Which of 14 films with (11-20) faces has an ionisation energy of 5.55 eV, within 0.07 eV? I calculated the ionisation energy for one candidate at a time, using PBE in SIESTA 5.4.2. The crystal structures had been relaxed with LDA before these calculations. For each candidate, the band gap is known from previous calculations:

| candidate | crystal structure | film | band gap (eV) |
|---|---|---|---|
| ZrHfNi2Sn2(11-20) | R3m | 4.2 Å | 0.3 |
| Ga2AsP(11-20) | R3m | 9.7 Å | 0.8 |
| InAs(11-20) | wurtzite | 4.3 Å | 1.8 |
| AlGa4As3P2(11-20) | R3m | 5.9 Å | 0.3 |
| AlInSbAs(11-20) | P3m1 | 4.3 Å | 1.6 |
| Ga3As2N(11-20) | P3m1 | 5.6 Å | 0.6 |
| ZnHgTeSe(11-20) | R3m | 8.5 Å | 1.5 |
| MgSnN2(11-20) | R3m | 8.4 Å | 0.2 |
| ScInCdO4(11-20) | R3m | 6.8 Å | 1.7 |
| Zr2HfS6(11-20) | P-3m1 | 7.0 Å | 0.7 |
| Sc2InN3(11-20) | P3m1 | 5.2 Å | 1.1 |
| MgCdTe2(11-20) | P3m1 | 9.1 Å | 2.4 |
| Si3Ge(11-20) | P3m1 | 9.6 Å, H-capped | 1.4 |
| Zr2SN2(11-20) | P6_3/mmc | 7.1 Å | 1.7 |

For films with (11-20) faces, earlier results show a higher ionisation energy mostly in those with a larger band gap. The search follows this.

I started with MgSnN2(11-20). Its ionisation energy comes out as 4.69 eV. That is too low, so the next candidate has a larger band gap: Sc2InN3(11-20), at 1.1 eV. It gives 3.67 eV. Against the rule of thumb, Sc2InN3(11-20) moved the value away from the target. The band gap evidently does not decide alone. I continued from there. Since the value is too low, the next choice is InAs(11-20), whose band gap is larger at 1.8 eV. The result is 5.21 eV. Below the target. MgCdTe2(11-20) has a larger band gap, 2.4 eV, and gives 5.61 eV. That meets the target of 5.55 eV, and the search stops after four runs.